# Pressure needed for the target lattice parameter a of ReWSe2S2 (P-6m2)

At which pressure does the lattice parameter a of ReWSe2S2 (P-6m2) come to 3.184 Å, within 0.004 Å? We answer this with PBE+D3(BJ) calculations in GPAW. Calculations can be run at 0, 2, 4 and 6 GPa and at no other settings.

At 0 GPa, the first run gives 3.260 Å. It is known that pressure usually shortens the lattice parameters. With the value too high, the next setting is 4 GPa, and it gives 3.208 Å. A linear estimate from the last two runs puts the target near 5.8 GPa. We run at 6 GPa, the closest available setting, and get 3.182 Å. The target, 3.184 Å, is met within tolerance. Search complete.